The task here is to find the biaxial strain in the (0001) plane that brings the strain normal to the plane of Zn4CdSe3S2 (R3m) to 1.7 %, with a tolerance of 0.2 %. The answer comes from calculations with Stillinger-Weber using LAMMPS. Calculations are available only at the following settings: -2.4, -1.2, +1.2 and +2.4 %.

The first run, at +2.4 %, gives -1.7 %.

The value so far is too low. Since a crystal that is stretched in a plane usually gets thinner across it, the next setting should lie on the side this indicates, so we try -1.2 %. It gives 0.9 %.

A straight line through the last two runs reaches the target at about -2.3 %. The nearest available setting is -2.4 %, which gives 1.8 %.

This lies close enough to the target, and we stop here.

The runs described above are set out in the next table, in the same order in which they were carried out.

| strain (%) | normal strain (%) |
|---|---|
| 2.4 | -1.7 |
| -1.2 | 0.9 |
| -2.4 | 1.8 |